**Locating a target band gap for GaB4P5 (Cm) by scanning the biaxial strain in the (001) plane**

For GaB4P5 (Cm), the biaxial strain in the (001) plane giving a band gap of 0.984 eV within 0.010 eV is sought through HSE06@PBE calculations in GPAW. The structures used here come from relaxations with PBEsol. Runs are available at -1.2, 0, +1.2 and +2.4 % and at no intermediate values.

We start at 0 % and obtain 1.168 eV.

Above target after one run, the search continues at +2.4 %, with a result of 1.193 eV.

The wrong direction was taken last time. A run at -1.2 % returns 0.982 eV.

This value is within the tolerance, and the search stops here after three runs.

By interpolation, a value of exactly 0.984 eV lies at about -1.19 %.

In order of execution, the calculations discussed above are as follows.

| strain (%) | band gap (eV) |
|---|---|
| 0 | 1.168 |
| 2.4 | 1.193 |
| -1.2 | 0.982 |